**Search over pressure for a target lattice parameter a in GeC (wurtzite)**

This section determines the pressure at which GeC (wurtzite) has a lattice parameter a of 3.1755 Å, within 0.0010 Å, using PET-OMAD-S+D3(BJ) in UPET. Calculations can only be run at 0, 1.5, 3 and 4.5 GPa.

A first run at 0 GPa results in 3.2003 Å. It is known that pressure usually shortens the lattice parameters. As the current value is too high, the next setting is 3 GPa, and it gives 3.1835 Å.

Drawing a straight line through the last two results puts the target near 4.4 GPa, so the next run is at 4.5 GPa. It gives 3.1757 Å. Since the result falls within the tolerance of the target, the search ends.